The goal was to identify which of 9 crystals of space group R3m has a Debye temperature of 484 K to within 10 K. For this purpose, the Debye temperature was calculated with PBEsol in the unnamed code, one candidate after another. Earlier calculations provide the mean nearest-neighbour distance for each candidate, and these values are collected in the following table.

| candidate | mean nearest-neighbour distance (Å) |
|---|---|
| In5Sb3P2 | 2.66 |
| VWC2 | 1.96 |
| Zn3CdSiSnO8 | 1.89 |
| Ga4In3As7 | 2.49 |
| NbVBC | 2.14 |
| GaMo2C | 2.26 |
| Hg2TeSe | 2.69 |
| Ga7Sb2As2P3 | 2.43 |
| GaCdBiTe | 2.73 |

Since earlier results for crystals of space group R3m show that a lower Debye temperature is mostly found where the mean nearest-neighbour distance is larger, the search was directed accordingly. We began with NbVBC, for which the calculation yields 766 K. The value exceeds the target, and we therefore selected In5Sb3P2, whose mean nearest-neighbour distance of 2.66 Å is larger. Its calculation gives 216 K. A straight line through the last two results puts the target at a mean nearest-neighbour distance of about 2.41 Å. Of the candidates left, Ga7Sb2As2P3 comes nearest, with 2.43 Å. It gives 332 K. The value falls short of the target, and we therefore selected GaMo2C, whose mean nearest-neighbour distance of 2.26 Å is smaller. Its calculation gives 523 K. The search does not yield a crystal with the desired properties. On the basis of the results already in hand and the rule that directed the choice of candidates, such a crystal would have a mean nearest-neighbour distance from 2.26 Å to 2.43 Å, but none of the untried candidates lies in this range. The nearest approach to it came from GaMo2C, with 523 K.